### Finding the pressure that gives HfGeO4 (P-4m2) its target minimum direct gap

This memo tracks a search: for HfGeO4 (P-4m2), what pressure brings the minimum direct gap to 1.214 eV within 0.020 eV? Each run uses LDA in PySCF. All structures used here come from an earlier relaxation with PBE. Keep in mind that the calculations can only be done at 0, 4, 8 and 16 GPa.

At 0 GPa, the first result is 0.879 eV.

Run one was already at the end of the range, and the value was too low. That leaves one direction to go, so the next run used 8 GPa. Result: 1.045 eV.

From the last two runs, a linear estimate lands at about 16.1 GPa. The closest setting we can use is 16 GPa. Result: 1.201 eV.

That is inside the tolerance, so the search stops here after three runs.